For Zn5Hg3Se8 (Pm), we search for the biaxial strain in the (001) plane that gives a volume per atom of 25.9 Å³ within 0.1 Å³, using PET-MAD-S 1.6 in UPET. A run is possible at -1, 0, +1 and +2 %, and at no setting in between or beyond.

At -1 %, the first calculation yields 24.9 Å³. The current value is too low, and stretching a crystal usually gives it more volume. The search therefore continues with +1 %, where it finds 25.5 Å³. A linear estimate from the last two runs puts the target near +2.3 %. We run at +2 %, the closest setting available, and obtain 25.9 Å³. This value falls within the tolerance of the target, so the search ends here after three runs.